Determination of the strain along [1-100] under uniaxial stress required for a target transverse strain in SrIn2 (P6_3/mmc)

The aim was to identify the strain along [1-100] under uniaxial stress at which SrIn2 (P6_3/mmc) has a transverse strain of -0.525 %, within 0.050 %. To this end, PBE calculations were carried out with VASP 6.6.1. Only the settings -2, -1, +1 and +2 % could be sampled in the calculations.

The search was started at -2 %, where 0.572 % was found. The value obtained so far was too high. Since a crystal that is stretched in one direction usually shrinks across it, the search moved to -1 %, which gave 0.267 %. From a straight line through the two most recent points, the target is expected at about +1.6 %. The run at +2 %, the nearest available setting, yielded -0.505 %. This result agrees with the target within the tolerance, so that no further runs were required.